### Selecting from crystals of space group P3m1 a crystal with a wanted elastic constant C11

Find, among 8 crystals of space group P3m1, one with an elastic constant C11 of 130.9 GPa within 5.0 GPa. Each candidate is calculated in turn with LDA in CP2K. From earlier calculations, the candidates have the following values of volume per atom.

```
candidate,volume per atom (Å³)
HgCdTe2,33.774
Al3Ga3SbAs5,23.195
GaBSbP,18.580
Al3CoCu,13.388
Hg4TeSe3,29.560
In4TeSeS2,28.057
Al4TeSeS2,23.764
Ga4TeSeS2,23.523
```

For crystals of space group P3m1, earlier results show that those with a larger volume per atom mostly have a lower elastic constant C11, so the choice follows volume per atom.

1. The search begins with In4TeSeS2, giving 69.6 GPa.
2. This is too low, so a crystal with a smaller volume per atom comes next: Al3Ga3SbAs5, with a volume per atom of 23.195 Å³. It gives 130.0 GPa.

The search ends here: this crystal is the one sought, after two runs.